Our aim is a density of 7.1 g/cm³ for Pb2TeSe (P4/mmm), within 0.1 g/cm³, by choosing the share of Pb replaced by Sn. We find the right setting through LDA calculations done with GPAW. Keep in mind that runs are possible at 0, 25, 50, 75 and 100 % and at no other settings.

Our starting point is 100 %. There the result is 6.6 g/cm³.

Since the first run sat at an extreme setting and gave too low a value, only one direction is left to search. The next run used 75 %. It gave 7.1 g/cm³. This is within the tolerance, so the search ends here.